Setting the biaxial strain in the (0001) plane to reach a chosen band gap in KNbO3 (R3m)

We want to find the biaxial strain in the (0001) plane at which the band gap of KNbO3 (R3m) reaches 2.058 eV, within 0.010 eV. We answer this with calculations using PBEsol in VASP 6.6.1. Only the following settings are possible for the runs: -2, -1, 0, +1 and +2 %.

At 0 %, the first run gives 2.126 eV.
This is too high. One run does not show which way to go. So we make a second run at +2 %. It gives 2.283 eV.
The last two runs give a linear estimate of about -0.9 %. The nearest available setting is -1 %. It gives 2.062 eV.
That is close enough to the target of 2.058 eV. The search stops here.